The question addressed here is which strain along [0001] under uniaxial stress yields a volume per atom of 17.407 Å³ for Mg6ZnS7 (R-3m), within 0.020 Å³. It is answered by PBEsol calculations in SIESTA. The settings accessible to the calculations are restricted to -2, -1, 0, +1 and +2 %.

A first run at -2 % gives 17.233 Å³.

Because stretching a crystal usually gives it more volume, and the current value is too low, the search was moved to 0 %. There, 17.414 Å³ was obtained.

This result meets the target within the tolerance. The search was accordingly concluded, two runs having been made in all.